We seek the share of Cl replaced by I at which NaCl (rock salt) has a volume per atom of 31.1 Å³, to within 0.5 Å³. The volume per atom is calculated with PBEsol using SIESTA. Consider only 0, 33.3, 66.7, 83.3 and 100 %, since runs at any other setting are not possible here.

The run at 33.3 % returns 25.9 Å³. This is too low. One run does not show which direction raises the value, so a second run is made at 83.3 %. It gives 31.1 Å³. Since this agrees with the target 31.1 Å³ within the tolerance, the search stops here.